Which of 11 crystals of space group P3m1 that contain nitrogen has a formation energy of -1.025 eV/atom, within 0.050 eV/atom? We calculate the formation energy with PBE in VASP, one candidate at a time.

The next table collects the volume per atom for each candidate, as found in earlier calculations.

| candidate | volume per atom (Å³) |
|---|---|
| NbMo7N8 | 10.220 |
| Al5In2BN8 | 11.346 |
| Y3Sc2AlN6 | 12.611 |
| Al4GaBN6 | 10.097 |
| CdGeAsN | 20.204 |
| NbRuN2 | 12.604 |
| In3SbPN | 25.652 |
| YAl2GaN4 | 12.681 |
| Al3B2AsN6 | 9.635 |
| AlGa2In3N6 | 13.694 |
| AlFeSbN | 16.022 |

Among crystals of space group P3m1 that contain nitrogen, a larger volume per atom mostly goes with a higher formation energy, according to earlier results. This guides our next pick. We start with Y3Sc2AlN6, whose formation energy comes out at -1.588 eV/atom. Too low. A larger volume per atom should help, so we try AlFeSbN (16.022 Å³) and get 0.123 eV/atom. We fit a straight line to the last two results and read off a volume per atom of about 13.733 Å³. Next is AlGa2In3N6, whose volume per atom of 13.694 Å³ is closest. It gives -0.249 eV/atom. We need a lower value, so we choose YAl2GaN4, with a smaller volume per atom of 12.681 Å³. Its result is -1.036 eV/atom. This crystal meets the requirement, and we end the search.